The maximum atomic spin moment of Mn3Al6CoCu2 (P4/mmm) was to be brought to 1.837 μB, within 0.020 μB, by choosing the pressure. Each run used PBEsol in GPAW. Runs were possible only at 0, 5, 10 and 20 GPa.

The first run, at 20 GPa, gave 1.692 μB.
An initial value below the target, obtained at the limit of the range, left settings on only one side to try. Next was 5 GPa: 1.905 μB.
A linear estimate from the last two runs put the target near 9.8 GPa. The run at 10 GPa, the closest setting available, gave 1.827 μB.
That met the target of 1.837 μB within the tolerance, which closed the search.

Below is the full sequence of runs, given in the order they were performed.

| pressure (GPa) | max. spin moment of an atom (μB) |
|---|---|
| 20 | 1.692 |
| 5 | 1.905 |
| 10 | 1.827 |